**Crystals that contain zirconium screened for a target band gap**

We look for a crystal with a band gap of 0.34 eV, within 0.03 eV, among 12 crystals that contain zirconium. Candidates are calculated one at a time with LDA, using FLEUR. The calculations were performed on crystal structures previously relaxed with r2SCAN+D3(BJ).

Below is a table of the candidates and their known mean atomic mass.

```
candidate    structure  mean atomic mass (u)
ZrHfS4            C2/m                  66.3
ZrSn2S6           C2/m                  57.9
ZrHf3S8          P-3m1                  73.6
ZrHfTaNbSe8       P2/m                  97.9
ZrS3            P2_1/m                  46.9
Zr2Se3S             Cm                  75.2
ZrNbTe2S2         P2/m                  83.9
ZrTaSe2S2           Pm                  82.4
ZrS2         CdI2 type                  51.8
ZrSn3S8           P2/m                  58.7
ZrMo3S8          P-6m2                  53.0
ZrHf4Se10        P-3m1                 106.3
```

The selection is guided by a trend seen in earlier results for crystals that contain zirconium: a higher mean atomic mass mostly comes with a smaller band gap.

We start with ZrHfS4, which gives 0.77 eV.

This is too high, so the next candidate has a higher mean atomic mass: ZrNbTe2S2, whose mean atomic mass is 83.9 u. It gives 0.00 eV.

A linear estimate from the last two results places the target near a mean atomic mass of 76.1 u. The closest remaining candidate is Zr2Se3S (75.2 u), which gives 0.34 eV.

That value is close enough to 0.34 eV, so this crystal is the one sought, found after three runs.